**Matching a wanted minimum optical phonon frequency among crystals that contain germanium**

We have 11 crystals that contain germanium and want one with a minimum optical phonon frequency of 80 cm⁻¹, allowing 3 cm⁻¹. Calculations with PET-OMat-S in UPET are made for one candidate at a time. The bulk modulus of each candidate is known from earlier calculations and is listed below.

```
candidate  structure  bulk modulus (GPa)
ScVGe2        Pmn2_1                 115
Si5Ge7          P3m1                  69
PdIrSiGe          Pm                 159
GeSn5N8         R-3m                 161
Ge12SnPb3         Pm                  47
V2GeSnH2        Pmm2                 125
Mn6SiGe       P4/mmm                 143
Pt2SiGe         P4mm                 155
PtRuSiGe          Pm                 176
Ge5Sn2C          R3m                  59
HfTiGe2       P4/mmm                 112
```

Earlier results for crystals that contain germanium show that those with a higher bulk modulus mostly have a higher minimum optical phonon frequency. We use this to guide the choice. We begin with ScVGe2, for which the calculation gives 107 cm⁻¹. The value lies above the target. Moving to a lower bulk modulus, we calculate Si5Ge7, whose bulk modulus is 69 GPa, and get 45 cm⁻¹. This is too low, so we turn to a crystal with a higher bulk modulus: HfTiGe2, whose bulk modulus is 112 GPa. It gives 79 cm⁻¹. This value is within the tolerance, so this crystal is the one we wanted.